For MgZn3S4 (P3m1) we search for the thickness of a film with (11-20) faces that gives a mean nearest-neighbour distance of 2.260 Å within 0.002 Å. Each run is a PBEsol calculation in GPAW. Calculations can be done at 3.8, 5.7, 7.7 and 9.6 Å, and at no other setting.

We start at 7.7 Å and get 2.284 Å.

Too high, but one point says nothing about the direction. A second run at 3.8 Å gives 2.259 Å. That is within the tolerance, so the search ends here.